### Screening of crystals of space group R3 by band gap

To find which of 14 crystals of space group R3 has a band gap of 5.1 eV within 0.2 eV, calculations with SCAN in GPAW 26.7.0 were carried out candidate by candidate. The geometries were taken from an earlier relaxation with PBE. The mean atomic mass of each candidate is already known and is listed below.

| candidate | mean atomic mass (u) |
|---|---|
| YScAlInO6 | 37.2 |
| Al2GaInO6 | 33.5 |
| Ga3InO6 | 42.0 |
| Sc2AlGaO6 | 28.3 |
| Ge7Sn | 78.4 |
| Al2GaInSe6 | 71.2 |
| MgZnSi2O6 | 24.2 |
| AlGaIn2Se6 | 80.0 |
| Mn3FeSi4 | 41.6 |
| GaIn3S6 | 60.7 |
| Sc2GaInO6 | 37.0 |
| GaIn3Se6 | 88.8 |
| Al3InO6 | 29.2 |
| Li2TaNbO6 | 38.4 |

The selection was guided by earlier results for crystals of space group R3, in which a higher mean atomic mass is mostly accompanied by a smaller band gap. For Ga3InO6, the first candidate, the calculation gave 2.4 eV. This result is too low, so a candidate with a lower mean atomic mass was taken next: MgZnSi2O6, with a mean atomic mass of 24.2 u. It gave 5.0 eV. This crystal was therefore identified as the one sought, after two runs.